The question is at which shear strain between [1-100] and [11-20] the minimum direct gap of SiC (P6_3mc) reaches 3.038 eV, within 0.010 eV. Calculations with PBEsol in GPAW 26.7.0 answer it. Calculations are available only at 0, +1.5, +3 and +4.5 %, so the answer must be chosen from these settings.

The search begins at +3 % with a value of 3.110 eV.

With the value above the target and no slope available from one run, a second run is made at 0 %, giving 3.235 eV.

A linear estimate places the target at about +4.7 %. At +4.5 %, the nearest available setting, the result is 3.035 eV.

This agrees with the target of 3.038 eV within the tolerance, so the search ends after three runs.

The following table summarizes every run in the sequence in which it was carried out.

| strain (%) | minimum direct gap (eV) |
|---|---|
| 3 | 3.110 |
| 0 | 3.235 |
| 4.5 | 3.035 |